The question here is what pressure brings the lattice parameter b of Fe2SiGe (P2_1) to 4.5274 Å, to within 0.0020 Å. Calculations with MACE-MPA-0 in MACE answer it. The runs are limited to the following settings: 0, 1.5, 3 and 4.5 GPa.

Run 1 at 0 GPa comes out at 4.5429 Å. The value so far is too high. Since pressure usually shortens the lattice parameters, the next run goes to 1.5 GPa, which gives 4.5288 Å. Good enough. The search ends here, after two runs in total.